### Adjusting the pressure to set the linear thermal expansion coefficient at 300 K of HfN (rock salt)

Using PBEsol in VASP 6.6.1, we seek the pressure for which the linear thermal expansion coefficient at 300 K of HfN (rock salt) comes to 5.72 ×10⁻⁶/K, allowing a tolerance of 0.06 ×10⁻⁶/K. Because the runs could be performed only at 0, 3, 6 and 12 GPa, the search for the wanted value is restricted to these settings.

We begin at 6 GPa, which yields 5.43 ×10⁻⁶/K. Since the value is too low and one point gives no direction, we try 3 GPa next, which yields 5.75 ×10⁻⁶/K. This lies within the tolerance, so the search ends here. An interpolation between the runs places an exact value of 5.72 ×10⁻⁶/K at roughly 3.28 GPa.